An effective hole mass of 0.162 mₑ, within 0.009 mₑ, is the target of this search among 11 crystals that contain gallium. For each candidate, the effective hole mass is obtained from a separate PBE+D3(BJ) calculation in CP2K.

The following table lists the band gap of every candidate, as known from earlier calculations.

```
candidate           band gap (eV)
GaCuS2 (I-42d)                0.7
GaInSe2 (R3m)                 0.3
AlGa2In2P5 (R3m)              0.9
Ga3InS4 (P3m1)                1.2
AlGa2P3 (P6_3mc)              1.5
GaIn3S4 (Pm)                  0.7
AlGa2P3 (I-4m2)               1.7
GaCu2BSe4 (I-4)               0.9
GaAs (zinc blende)            0.3
Ga2TeSe (P-3m1)               0.5
Al2GaAs3 (I-4m2)              1.3
```

The choice of candidates is guided by earlier results for crystals that contain gallium, in which a larger band gap mostly goes with a larger effective hole mass. As the first candidate, AlGa2P3 (P6_3mc) is calculated, and its effective hole mass comes out as 0.293 mₑ. This result is above the target, so a crystal with a smaller band gap is taken next: AlGa2In2P5, whose band gap is 0.9 eV. It gives 0.213 mₑ. A linear estimate from the last two results places the target near a band gap of 0.5 eV. The closest remaining candidate is Ga2TeSe, at 0.5 eV, which yields 0.166 mₑ. With this result inside the tolerance, the crystal is identified as the one sought, after three runs.